The question is at which biaxial strain in the (0001) plane the in-plane stress of VSnS4 (P3m1) comes to 0.77 GPa, within 0.20 GPa. It was answered by calculations with PBE+D3(BJ) using VASP. The settings available for the runs are limited to -1, -0.5, +0.5 and +1 %.

The calculation at +1 %, the first of the series, gave 1.50 GPa.

The result up to this point was too high. This, together with the fact that more stretching needs more tensile stress, led to -0.5 % being calculated next, and -0.84 GPa was obtained.

According to a straight line through the two latest results, the target lies at about +0.53 %. At +0.5 %, the nearest possible setting, 0.72 GPa was obtained.

As this falls within the tolerance, no further settings were examined.